The search covers 14 crystals that contain carbon. Target: a maximum zone-centre phonon frequency without LO shift of 336 cm⁻¹, within 40 cm⁻¹. Each candidate is calculated in turn, with PET-OMat-S in UPET 0.3.1. Each candidate has a mean nearest-neighbour distance from earlier calculations. These are listed below.

```
candidate,structure,mean nearest-neighbour distance (Å)
ThC12,Fm-3m,1.525
Mg4CBr4,I4/mmm,2.589
Sc2Co3Ru3C2,P-4m2,2.123
Ti4MoCN4,R3m,2.120
ScRe5Sn2C2,I4/mmm,2.263
Ca2Hg2CS,P-6,2.786
In2Co3Ni3C2,P-4m2,2.082
HfTaSiC,R3m,2.344
TiNbMoC2,R3m,2.140
Ta2VC3,I4/mmm,2.148
TiMoC,I4_1md,2.057
SiGe2C3,Cm,1.792
YAg2B2C,I4/mmm,1.963
TaAl2C2,P6_3/mmc,2.100
```

Earlier results cover crystals that contain carbon. In these, the maximum zone-centre phonon frequency without LO shift is mostly lower where the mean nearest-neighbour distance is larger. The search uses this as a guide.

1. Candidate one is Mg4CBr4. Result: 465 cm⁻¹.
2. The result exceeds the target. So the search moves to a larger mean nearest-neighbour distance, picking Ca2Hg2CS (2.786 Å). The result is 327 cm⁻¹.

This is the crystal sought. The search ends after two runs.